The question for AgGaS2 (I-42d) is at which thickness of a film with (110) faces its electron affinity reaches 4.31 eV, within 0.02 eV. We are answering it with PBE calculations in the unnamed plane-wave code. Only 4.1, 6.1, 8.2 and 10.2 Å are open to us as settings for the runs.

Starting from 10.2 Å, we get 4.38 eV. A value that is too high from the very end of the range narrows things down to one side. Our next run therefore used 6.1 Å, and it returned 4.07 eV. Since the target falls between what we got at 6.1 Å and at 10.2 Å, the next run is at 8.2 Å, between the two. The result is 4.32 eV. With that inside the tolerance, we can stop. The search used three runs altogether.